At which share of Al replaced by B does the lattice parameter a of InAlN2 (P3m1) reach 3.168 Å, within 0.020 Å? We answer this with PET-OMAD-S calculations in UPET. Runs are only possible at the settings 0, 33.3, 66.7 and 100 %.

The first run, at 33.3 %, gives 3.219 Å. Too high, but one run alone gives no direction. A second run at 0 % gives 3.307 Å. The last two runs, joined by a straight line, point to about 53 %. The closest setting we can use is 66.7 %, giving 3.130 Å. Between 33.3 % and 66.7 % there is no further setting, and the target 3.168 Å lies between their results. Neither is within the tolerance. The closest result is 3.130 Å, from 66.7 %. Interpolating linearly, the target would be met at about 52 %.